The task is to find the biaxial strain in the (001) plane that gives CdPTe3 (C2/m) a minimum direct gap of 0.641 eV. The result may differ from the target by 0.008 eV. Each run uses PBE+D3(BJ) in GPAW 26.7.0. Runs can be carried out at 0, +1.2, +2.4 and +3.6 % and at no other settings.

The first run is at 0 %. It gives 0.532 eV.

The first run was made at a setting at one end of the range, and its value was too low, so only settings on one side remain. The next run therefore uses +1.2 %, which gives 0.593 eV.

A linear estimate from the last two runs puts the target near +2.1 %. The closest setting that can be used is +2.4 %. The run there gives 0.644 eV.

That meets the target of 0.641 eV. No further runs are needed.

The table below lists all runs described above, in the order in which they were made.

```
strain (%)  minimum direct gap (eV)
0                             0.532
1.2                           0.593
2.4                           0.644
```